Finding a target ionisation energy among sheets that contain oxygen

Our goal is an ionisation energy of 5.7 eV, within 0.2 eV, among 14 sheets that contain oxygen. We compute the ionisation energy of one candidate after another with PBE+D3(BJ) in CP2K. Earlier calculations give the band gap of each candidate:

```
candidate                              form  band gap (eV)
LaIO                           single layer            3.9
LiIO4                          single layer            2.0
As2O3                          single layer            3.9
LuBiS2O                            2 layers            0.6
Tl2O       turned 180°, Tl over a deeper Tl            0.9
NaBH4O4                            2 layers            5.0
SnO2                           single layer            2.3
Bi2S2O                         single layer            1.0
Li2TeO3                        single layer            3.9
Hg6Si2O7                           2 layers            1.7
LiPH2O2                        single layer            5.8
IO3                            single layer            1.7
AlOF                           single layer            5.9
H3OF                               2 layers            7.3
```

Earlier results on sheets that contain oxygen point to a trend: where the band gap is larger, the ionisation energy is mostly higher. This trend guides the choice. The first candidate is SnO2. It gives 8.8 eV. We need a lower value, so we choose LuBiS2O, with a smaller band gap of 0.6 eV. Its result is 5.0 eV. A linear estimate from the last two results points to a band gap of about 0.9 eV. We take Tl2O, at 0.9 eV the closest remaining candidate, and obtain 4.7 eV. The value for Tl2O departs from the target, against expectation. We keep in mind that the band gap is only a guide, and go on. We need a higher value, so we choose LiIO4, with a larger band gap of 2.0 eV. Its result is 8.6 eV. The last two results, on a straight line, place the target at a band gap near 1.2 eV. Bi2S2O lies closest with 1.0 eV and gives 5.2 eV. That is too low, so we turn to a crystal with a larger band gap: Hg6Si2O7, with 1.7 eV. It gives 5.8 eV. This crystal meets the requirement, and we end the search.